For Cd2SeS (P4/mmm), the question is which strain along [001] under uniaxial stress brings the volume per atom to 20.839 Å³, within 0.020 Å³. Runs with PBEsol+SOC in the unnamed code settle it. For this question the available settings are -1.6, -0.8, 0, +0.8 and +1.6 %, and the answer must be drawn from among them.

At 0 %, the starting point, the result is 20.975 Å³. The value so far is too high. Since stretching a crystal usually gives it more volume, the next setting lies on the side that corrects this, and it is -1.6 %. It gives 20.835 Å³. The result meets the target of 20.839 Å³ within the tolerance, which ends the search after two runs. Between the runs, interpolation puts the point where the value is exactly 20.839 Å³ at about -1.554 %.